**Determination of the biaxial strain in the (110) plane at which AlAgTe2 (I-42d) attains a specified density**

Calculations with r2SCAN+D3(BJ) in the unnamed plane-wave code are used to establish the biaxial strain in the (110) plane that gives AlAgTe2 (I-42d) a density of 5.46 g/cm³, to within 0.01 g/cm³. Only the settings -1.6, -0.8, 0, +0.8 and +1.6 % can be used for runs.

The initial run is carried out at 0 % and gives 5.37 g/cm³. The current value being too low, the next setting is taken on the side indicated by the fact that stretching a crystal usually lowers its density. At -1.6 %, 5.46 g/cm³ is found. The target of 5.46 g/cm³ is thus reached within the tolerance, and the search ends here.